A screen of crystals of space group R3m by elastic constant C44

We look for a crystal with an elastic constant C44 of 34 GPa, allowing 3 GPa, among 9 crystals of space group R3m. One candidate at a time is calculated with PET-MAD-S 1.6+D3(BJ) in UPET 0.3.1. The table below lists the mean nearest-neighbour distance of each candidate, taken from earlier calculations.

| candidate | mean nearest-neighbour distance (Å) |
|---|---|
| YSc2GaN4 | 2.232 |
| AlGa3In3P7 | 2.388 |
| BiSbSe3 | 2.852 |
| YSc2InN4 | 2.288 |
| YSc2AlN4 | 2.211 |
| AlGaSbP | 2.434 |
| Zn2PBr | 2.348 |
| AlGa4N5 | 1.923 |
| AlGa4P5 | 2.348 |

To choose among the candidates, we use what earlier results for crystals of space group R3m show: a larger mean nearest-neighbour distance mostly comes with a lower elastic constant C44.

First calculated is AlGa4P5, and the result is 43 GPa. Since the result lies above the target, we turn to a crystal with a larger mean nearest-neighbour distance. This is AlGa3In3P7, at 2.388 Å, and it gives 35 GPa. With this result the search is complete, and this is the crystal that was looked for.